The task is to find the pressure at which InB5As6 (Amm2) has a volume per atom of 18.217 Å³, within 0.100 Å³. I use rev-vdW-DF2 in VASP 6.6.1 for the calculations. Runs are available at 0, 1.5, 3 and 6 GPa and at no other setting.

My first run, at 0 GPa, gives 19.844 Å³. With the value too high, I look at what we know: pressure lowers the volume per atom. This points me to 1.5 GPa, and that run gives 18.852 Å³. According to a linear estimate from the last two runs, about 2.5 GPa should hit the target. The nearest available choice is 3 GPa. It yields 18.161 Å³. The target is met at 3 GPa with 18.161 Å³, and I stop after three runs.